Which of 12 crystals that contain cadmium reaches a minimum direct gap of 0.805 eV, within 0.100 eV? PBE calculations in FLEUR test one candidate at a time. All crystal structures had been relaxed with another method, PBEsol, before these runs.

Known mean atomic mass of the candidates:

| candidate | mean atomic mass (u) |
|---|---|
| Mg2ZnCdO4 (P4/mmm) | 36 |
| Ga3InCd2O8 (R-3m) | 48 |
| CdF2 (fluorite) | 50 |
| CdF2 (rutile) | 50 |
| ZnGa4CdO8 (F-43m) | 42 |
| MgCd3Se2S2 (P3m1) | 73 |
| BeCd2HgTe4 (Pmm2) | 118 |
| ZnCdSeS (R3m) | 72 |
| Cd2SeS (P-4m2) | 84 |
| ZrCdAu6Se6 (R3) | 133 |
| Mg2ZnCdO4 (P3m1) | 36 |
| Mg6ZnCdO8 (P4/mmm) | 28 |

Since a higher mean atomic mass has mostly meant a smaller minimum direct gap for crystals that contain cadmium in earlier results, the next candidate is picked by its mean atomic mass.

First candidate: CdF2 (rutile), with a minimum direct gap of 2.925 eV. The result is too high. Next comes BeCd2HgTe4, whose mean atomic mass is higher (118 u). It gives 0.664 eV. To go up, the next choice is Cd2SeS, whose mean atomic mass of 84 u is lower. It gives 0.814 eV. The result meets the target of 0.805 eV, which ends the search with this crystal.